The problem is to find the biaxial strain in the (001) plane at which the mean nearest-neighbour distance of TiRu3O8 (Immm) reaches 1.9582 Å, within 0.0010 Å. Calculations with PBE in CP2K 2026.2 are used to answer it. Calculations are available only at the following settings: -0.8, 0, +0.8 and +1.6 %.

The calculation at 0 %, our starting point, gives 1.9507 Å. We know from physics that stretching a crystal usually moves its atoms apart. With the present value too low, the appropriate next setting is +1.6 %, and the calculation there gives 1.9648 Å.

Drawing a straight line through the two most recent points, we expect the target at roughly +0.85 %. The closest setting we can use is +0.8 %. It gives 1.9578 Å. This meets the target: at +0.8 % the value is 1.9578 Å, which agrees with 1.9582 Å within the tolerance. In all, three runs were needed.

The following table gathers the runs just described, arranged in the order in which they were performed.

\begin{tabular}{lr}
\hline
strain (\%) & mean nearest-neighbour distance (Å) \\
\hline
0 & 1.9507 \\
1.6 & 1.9648 \\
0.8 & 1.9578 \\
\hline
\end{tabular}